## Search over biaxial strain in the (0001) plane for the in-plane stress of Mo2TeSe3 (P3m1)

Task: find the biaxial strain in the (0001) plane at which the in-plane stress of Mo2TeSe3 (P3m1) reaches 2.888 GPa, within 0.300 GPa. Calculations with PET-OMat-S+D3(BJ) in UPET. Runs are available only at -1.5, -0.75, +0.75 and +1.5 %.

Run 1, at -0.75 %: -1.528 GPa. Because more stretching needs more tensile stress, a value that is too low calls for a step toward +1.5 %. Run at +1.5 %: 2.880 GPa. This is within the tolerance around the target of 2.888 GPa, so the search ends here after two runs.